In this example, the question is at which strain along [0001] under uniaxial stress the density of HfTaAlC (P-3m1) reaches 10.78 g/cm³, within 0.01 g/cm³. To answer it, we run calculations with PBE in VASP. In this tutorial, the only settings we can run are -2.4, -1.2, 0, +1.2 and +2.4 %.

At -1.2 %, the first run comes out at 10.71 g/cm³. So far the value is too low. Since stretching a crystal usually lowers its density, the next setting should lie on the side this points to, so we try -2.4 %. It gives 10.77 g/cm³. The run at -2.4 % gives 10.77 g/cm³, close enough to 10.78 g/cm³. We can stop here after two runs.